For FeNi (P4/mmm), the net spin moment per atom is to be brought to 1.465 μB, within 0.006 μB, by choice of biaxial strain in the (001) plane. Each run is a calculation with PBE in FLEUR MaX-R8.1. Before these calculations, the structures were relaxed with PBEsol. Only the following settings are available for calculation: -4.5, -3, -1.5 and 0 %.

Starting at -1.5 % gives 1.535 μB. Too high, direction unknown. Second run at -4.5 %: 1.461 μB. The deviation from the target 1.465 μB is within the tolerance. The search ends here. By interpolation between the runs, 1.465 μB lies at about -4.34 %.